# Birefringence of AlN (wurtzite) versus strain along [0001] under uniaxial stress: search for a target value

The birefringence of AlN (wurtzite) should reach 0.058, within 0.001. The strain along [0001] under uniaxial stress needed for this is found by PBEsol calculations in VASP. The available settings are limited to -1, 0, +1 and +2 %.

The run at +2 % comes first and gives 0.062.
With the value of the first run too high at the extreme setting, the search can proceed in one direction only. It continues with +1 %, giving 0.058.
The result is within tolerance, which ends the search after two runs.